### Selection of films that contain palladium by surface energy

The question was which of 12 films that contain palladium had a surface energy of 0.27 J/m², within 0.05 J/m². The surface energy was calculated for one candidate at a time with PBE in CP2K.

Earlier calculations had given the mean nearest-neighbour distance for each candidate, listed in the table below.

\begin{tabular}{lrrr}
\hline
candidate & crystal structure & film & mean nearest-neighbour distance (Å) \\
\hline
NiPdGe2(100) & Pmn2\_1 & 5.3 Å & 2.4011 \\
PdTe2(001) & Pa-3 & 6.6 Å & 2.7485 \\
CoPdAs(001) & Pnma & 10.4 Å & 2.3993 \\
PdTeSe(010) & C2/m & 4.0 Å & 2.5330 \\
NiPdSi2(010) & P2\_1/m & 10.2 Å & 2.3169 \\
LaPdRuSn2(100) & I-4m2 & 4.5 Å & 2.6457 \\
PdIrSi2(100) & Pmn2\_1 & 7.0 Å & 2.3649 \\
PdPtSi(100) & I-4m2 & 10.1 Å & 2.4488 \\
PdSn2Pb2(100) & P2/c & 6.0 Å & 2.8608 \\
TiPdSi2(100) & Pmn2\_1 & 9.8 Å & 2.5149 \\
NiPdSiGe(110) & Pmm2 & 9.3 Å & 2.4290 \\
PdPtSi2(010) & Pmn2\_1 & 5.6 Å & 2.4268 \\
\hline
\end{tabular}

The choice of candidates followed earlier results for films that contain palladium, in which a larger mean nearest-neighbour distance mostly came with a lower surface energy. First, TiPdSi2(100) was taken, giving a surface energy of 1.09 J/m². A candidate with a larger mean nearest-neighbour distance was needed because the result was too high. PdTe2(001), with 2.7485 Å, gave 0.25 J/m². As this crystal met the target of 0.27 J/m², it was taken as the result of the search.